# Search over biaxial strain in the (0001) plane for a wanted density of Al3InO6 (R32)

Calculations with PBEsol in VASP determine the biaxial strain in the (0001) plane that brings the density of Al3InO6 (R32) to 4.939 g/cm³ within 0.010 g/cm³. Of all settings, only -2, -1, 0, +1 and +2 % can be used for runs.

Starting at +1 %, the result is 5.006 g/cm³.
As stretching a crystal usually lowers its density, a value that is too high points to +2 %. That run gives 4.938 g/cm³.
The search is complete after two runs, as this result lies within tolerance.
Interpolating between runs gives about +1.99 % for exactly 4.939 g/cm³.